At which shear strain between [001] and [110] does the mean nearest-neighbour distance of Mo (bcc) reach 2.69 Å, within 0.01 Å? I ran r2SCAN calculations in the unnamed code to find out. Calculations were possible at 0, +1.5, +3 and +4.5 %, and at no other settings.

Starting point 0 %, result 2.73 Å. The value from the first run is too high, and that run used the end setting of the range. So the only settings worth trying are on the opposite side. With +1.5 % the result is 2.71 Å. Drawing a straight line through the last two results puts the target near +3.0 %. I ran the nearest setting, +3 %, and got 2.69 Å. Close enough to the target of 2.69 Å. Done after three runs.